The question is at which pressure the density of Co3RuSi8 (R-3m) reaches 5.472 g/cm³, within 0.010 g/cm³. Calculations with PET-OMAD-S in UPET answer it. Calculations are available only at 0, 2.5, 5 and 7.5 GPa, so the answer must be chosen from these settings.

The search begins at 7.5 GPa with a value of 5.555 g/cm³. The value so far is too high. Since pressure raises the density, the next run uses 2.5 GPa, which gives 5.406 g/cm³. A linear estimate places the target at about 4.7 GPa. At 5 GPa, the nearest available setting, the result is 5.478 g/cm³. The result is within the tolerance, which ends the search after three runs.